## Effect of strain along [111] under uniaxial stress on the volume per atom of GaAs (zinc blende)

The strain along [111] under uniaxial stress at which GaAs (zinc blende) attains a volume per atom of 22.66 Å³, within 0.03 Å³, is sought through calculations with SG4 in VASP. Values exist only at 0, +1.2, +2.4 and +3.6 %, with no intermediate settings.

The first run, at 0 %, gives 22.55 Å³.
The value so far is too low. Since stretching a crystal usually gives it more volume, the next run uses +1.2 %, which gives 22.72 Å³.
No available setting reaches the target of 22.66 Å³. The neighbouring settings 0 % and +1.2 % give results on either side of it, but neither lies within the tolerance. The closest is +1.2 %, with 22.72 Å³, and a straight line between the two results reaches the target at about +0.8 %.